**Tuning the volume per atom of Cd2AsCl (P3m1) by adjusting the pressure**

At what pressure does the volume per atom of Cd2AsCl (P3m1) reach 25.81 Å³, to within 0.50 Å³? Calculations with PBEsol in VASP answer the question. The choice is limited, as the calculations can be carried out only at 0, 1.5, 3, 4.5 and 6 GPa.

A first calculation at 0 GPa comes out at 28.67 Å³.

So far the value is too high. Since pressure lowers the volume per atom, the next setting to try is 3 GPa, which gives 24.87 Å³.

Since the results at 0 GPa and 3 GPa bracket the target, we try 1.5 GPa, which sits between them, and obtain 27.23 Å³.

Neither 1.5 GPa nor 3 GPa will do, although the target of 25.81 Å³ sits between their results. These are neighbouring settings, so nothing in between is available. The best that can be offered is 3 GPa, at 24.87 Å³, while a linear estimate places the ideal setting near 2.4 GPa.